For NbCo6W (P-6m2), the mean nearest-neighbour distance is to be brought to 2.518 Å within 0.003 Å by choosing the biaxial strain in the (0001) plane. Runs use MACE-MPA-0 in MACE. The choice is restricted to -2.4, -1.2, 0, +1.2 and +2.4 %.

The search begins at 0 %, which gives 2.501 Å. The value so far is too low. Since stretching a crystal usually moves its atoms apart, the next setting is +1.2 %, on the side this points to. It gives 2.517 Å. That is within the tolerance, so the search ends here.